This entry searches 14 crystals of space group P6_3/mmc for a maximum zone-centre phonon frequency without LO shift of 569.20 cm⁻¹ within 20.00 cm⁻¹, calculating one candidate at a time by PBE in SIESTA 5.4.2. The following table collects the volumes per atom of the candidates, taken from earlier calculations.

```
candidate  volume per atom (Å³)
InAu2                     19.84
KNbSe2                    23.38
InCuO2                    14.49
Na3P                      23.86
Li3P                      15.09
Na3Sb                     29.87
SrAuBi                    31.00
LiTaF3                    18.11
WMoN2                     10.22
Na3As                     25.68
La2Ir2I                   29.31
CsCuI3                    38.33
NaLiS                     18.13
La                        37.56
```

Earlier results for crystals of space group P6_3/mmc show that those with a larger volume per atom mostly have a lower maximum zone-centre phonon frequency without LO shift, and I use this to guide the choice. A first calculation, for CsCuI3, gives a maximum zone-centre phonon frequency without LO shift of 133.92 cm⁻¹. That is too low, so I turn to a crystal with a smaller volume per atom: InAu2, whose volume per atom is 19.84 Å³. It gives 153.15 cm⁻¹. Too low. I therefore pick WMoN2, whose volume per atom is smaller at 10.22 Å³, and obtain 558.44 cm⁻¹. So this is the crystal the search was meant to find.